This search goes through 11 crystals of space group Imma to find a longitudinal speed of sound of 4.96 km/s within 0.20 km/s. The calculations use SevenNet-l3i5 in SevenNet 0.13.0, one candidate at a time.

Earlier calculations provide the volume per atom for every candidate. The following table collects these values.

| candidate | volume per atom (Å³) |
|---|---|
| MgZnGeO4 | 10.6 |
| MgAlGaO4 | 10.3 |
| CdAl2O4 | 11.0 |
| CoIrMo | 13.8 |
| K2Mg2SbAs | 30.5 |
| TaCoIr | 14.3 |
| Sn3PbSeS3 | 26.2 |
| TiMoN | 12.1 |
| LaYHf2O7 | 13.8 |
| ScAlO3 | 9.8 |
| NiPd | 13.4 |

We rely on a trend found in earlier results for crystals of space group Imma. A larger volume per atom there mostly comes with a lower longitudinal speed of sound. This trend informs which candidate to try.

The search starts with LaYHf2O7, which gives 6.11 km/s.

Since the value is too high, TaCoIr is taken next for its larger volume per atom of 14.3 Å³. The result is 5.02 km/s.

This crystal is the one that was sought. Its value matches the target of 4.96 km/s within the tolerance.